We want to find the strain along [0001] under uniaxial stress at which the band gap of NaS (P6_3/mmc) comes to 2.850 eV, to within 0.004 eV, using G0W0@PBE calculations in VASP. Before these calculations, the structures had already been relaxed with PBE. The calculations can be done at -1, -0.5, 0, +0.5 and +1 % and at no other settings.

At 0 %, the starting point, the result is 2.872 eV. The value is above the target. With only one point we cannot yet see the direction, so the next run was at +1 %, giving 2.828 eV. A linear estimate from the two most recent runs gives about +0.50 %. The nearest available setting is +0.5 %, which yields 2.852 eV. This result is inside the tolerance, so the search is complete.